### Which biaxial strain in the (001) plane brings WSiGe (I4mm) to the target volume per atom?

Here we search for the biaxial strain in the (001) plane at which the volume per atom of WSiGe (I4mm) equals 13.79 Å³ to within 0.03 Å³, using PBEsol in CP2K 2026.2. Calculations are only available at the following settings: -3, -2, -1 and 0 %.

The first run, at -1 %, gives 14.20 Å³.

The value so far is too high. Since stretching a crystal usually gives it more volume, the next setting to try is -3 %, which gave 13.78 Å³.

This meets the target of 13.79 Å³ within the tolerance, so no further runs are needed.